The task is to find the biaxial strain in the (100) plane that gives Ga2O3 (C2/m) a mean nearest-neighbour distance of 1.8573 Å, to within 0.0008 Å. The mean nearest-neighbour distance is calculated with PBEsol in VASP. The available runs are limited to -2, -1, 0, +1 and +2 %.

The first run, at 0 %, gives 1.8677 Å.

The value so far is too high. It is known that stretching a crystal usually moves its atoms apart. The next setting is therefore -2 %, on the side this points to. It gives 1.8571 Å.

This lies within the tolerance. The search ends here.

The exact target of 1.8573 Å would lie at roughly -1.96 %, by interpolation between the runs.